# Screening of crystals that contain zinc for a target formation energy

Which of 14 crystals that contain zinc has a formation energy of -0.590 eV/atom within 0.060 eV/atom? To answer this, candidates were calculated one after another using LDA as implemented in CP2K 2026.2. The mean atomic mass of each candidate is already known and is listed below.

\begin{tabular}{lr}
\hline
candidate & mean atomic mass (u) \\
\hline
Na2ZnSnO4 (P-1) & 36.76 \\
ZnPbTeSe (R3m) & 119.79 \\
ScZnAlO4 (R3m) & 28.76 \\
ZnSiPbS4 (R3m) & 61.27 \\
ZnCdSe4 (P2\_1/c) & 82.28 \\
Mg3ZnTe4 (Cm) & 81.09 \\
Zn4TeSe2S (I-42m) & 72.39 \\
Mg3Zn5Te6Se2 (R3m) & 82.71 \\
ZnPbO2 (Pmma) & 76.14 \\
Mg2Zn2TeS3 (P3m1) & 50.39 \\
Zn2TeSe (P3m1) & 84.33 \\
Zn4CdTe4Se (R-3m) & 96.33 \\
Zn4Se3S (Cm) & 66.31 \\
ZnS (R3m) & 48.72 \\
\hline
\end{tabular}

For crystals that contain zinc, earlier calculations indicate that the formation energy is mostly higher where the mean atomic mass is higher. This relation informed the order in which candidates were examined.

The calculation for ZnPbO2, the first candidate, gives -1.198 eV/atom.

Since the result is too low, a candidate with a higher mean atomic mass was selected, namely Zn4CdTe4Se (96.33 u), which gives -0.217 eV/atom.

A linear estimate from the two most recent results places the target near a mean atomic mass of 88.65 u. The nearest remaining candidate is Zn2TeSe, with 84.33 u, which yields -0.519 eV/atom.

A straight line through the last two results puts the target at a mean atomic mass of about 81.51 u. Of the remaining candidates, Mg3ZnTe4 comes closest (81.09 u), and it gives -0.703 eV/atom.

Being below the target, this result points to a higher mean atomic mass. Mg3Zn5Te6Se2, with 82.71 u, was therefore calculated next and gives -0.613 eV/atom.

This is the crystal sought, identified after five runs.